Which biaxial strain in the (0001) plane gives ScGe2SbTe5 (P3m1) a volume per atom of 28.653 Å³, within 0.050 Å³? Runs with rev-vdW-DF2 in VASP settle the question. Calculations are available only at the following settings: -1.5, -0.75, 0, +0.75 and +1.5 %.

The first run, at 0 %, gives 29.164 Å³. Because stretching a crystal usually gives it more volume and the value so far is too high, -0.75 % is the setting to try next. It gives 28.889 Å³. A straight line through the last two runs reaches the target at about -1.39 %. The nearest available setting, -1.5 %, gives 28.631 Å³. This is within the tolerance, which ends the search after three runs.